**Candidates among crystals that contain tellurium for a required volume per atom**

To find which of 17 crystals that contain tellurium has a volume per atom of 26.132 Å³ within 0.600 Å³, calculations with PET-MAD-S 1.6 in UPET 0.3.1 were carried out candidate by candidate.

The following table gives the known mean atomic mass of every candidate.

```
candidate            mean atomic mass (u)
Zn5HgTe3S3 (P3m1)                    83.9
Mg6Te5Se (P-3m1)                     71.9
In2CdTe4 (P1)                       121.8
CsGaTe2 (C2/c)                      114.5
Cu2SiTe3 (Imm2)                      89.7
Cd4TeSe2S (Pmm2)                     95.9
Cd12TeSeS10 (P1)                     78.2
ZnHg2Pb3Te6 (P3m1)                  154.5
Cd6Te2SeS3 (P3m1)                    92.1
SnPb2TeSe2 (I4/mmm)                 136.4
Zn6Be4Te6SeS3 (Pm)                   68.5
SbAsTe2Se (Imm2)                    106.2
GaInTe2 (R-3m)                      109.9
HgCdTe2 (P-4m2)                     142.1
ZnAu2GeTe2Se2 (P1)                  118.1
Pb2TeSe (Cm)                        155.2
Ge4Sn2Te4SeS (Pm)                    95.8
```

Among crystals that contain tellurium, a higher mean atomic mass has been found in earlier results to go mostly with a larger volume per atom, and the choice of candidates was guided accordingly.

First, CsGaTe2 was calculated, yielding a volume per atom of 39.945 Å³. A crystal with a lower mean atomic mass was needed after this high value, and Zn6Be4Te6SeS3, at 68.5 u, was calculated, giving 22.881 Å³. Drawing a straight line through the last two results gives a mean atomic mass of about 77.3 u. Calculation of Cd12TeSeS10, the nearest remaining candidate at 78.2 u, yielded 26.333 Å³. With this, the sought crystal was found after three runs in total.